## Locating a prescribed effective hole mass within crystals of four elements

Target: an effective hole mass of 0.4 mₑ, within 0.1 mₑ. Candidates: 11 crystals of four elements. Method: revTPSS in VASP 6.6.1, one candidate per run. Structural relaxation was done in advance, with PBE.

The table lists the band gap of every candidate, taken from earlier calculations.

| candidate | structure | band gap (eV) |
|---|---|---|
| YScInN3 | I4mm | 0.7 |
| Cs2KScH6 | Fm-3m | 3.4 |
| AlGaBP3 | C222_1 | 1.2 |
| Al2GaInSb4 | P1 | 0.4 |
| Mg2SiSnAs4 | C2 | 1.1 |
| TaAlSi2O8 | I-4m2 | 3.9 |
| SiGe2SnO8 | P2/m | 1.6 |
| LaYAl2O6 | P-3m1 | 3.4 |
| YScAl2O6 | P-3m1 | 3.8 |
| HfSi3Ge2N8 | Cm | 1.5 |
| SrTi2PbO6 | P4mm | 1.9 |

For crystals of four elements, earlier results link a larger band gap to a larger effective hole mass in most cases. Candidates are chosen with this in mind. The calculation for SiGe2SnO8 comes first and yields 1.4 mₑ. Since the value is above the target, the search moves to a smaller band gap. Al2GaInSb4, at 0.4 eV, yields 0.1 mₑ. Fitting a straight line to the last two points places the target near a band gap of 0.7 eV. YScInN3, with 0.7 eV, is nearest among those left and yields 0.4 mₑ. The crystal meets the criterion, so no further candidate is needed. Total: three runs.